At what biaxial strain in the (0001) plane does the volume per atom of GaSe (P6_3/mmc) reach 24.887 Å³, to within 0.050 Å³? We answer this with calculations using PBE+D3(BJ) in ABINIT 10.8.3. The set of available settings is limited to -0.8, 0, +0.8 and +1.6 %.

A first run at 0 % yields 24.600 Å³. At this stage the value is too low. We know that stretching a crystal usually gives it more volume, so we move to +1.6 % and obtain 25.191 Å³. From a straight line through the two most recent points, the target lies near +0.78 %. At +0.8 %, the nearest available setting, the result is 24.889 Å³. As this falls within the tolerance, we stop the search, having made three runs in total.